# On the biaxial strain in the (0001) plane required for a specified band gap in BaSr2Ti3O9 (P-3m1)

Calculations with PBEsol in ABINIT are used to find the biaxial strain in the (0001) plane at which the band gap of BaSr2Ti3O9 (P-3m1) matches 1.72 eV, with a tolerance of 0.01 eV. Runs were possible at 0, +0.75, +1.5 and +2.25 % only, and the discussion below is confined to these settings.

Beginning at 0 %, the first run returns 1.84 eV.

With the initial run placed at the end of the range and its result lying above the target, every remaining candidate setting lies on a single side. Of these, +1.5 % is taken next, and it gives 1.72 eV.

With this result, the target of 1.72 eV is met within the tolerance, and the search concludes after two runs.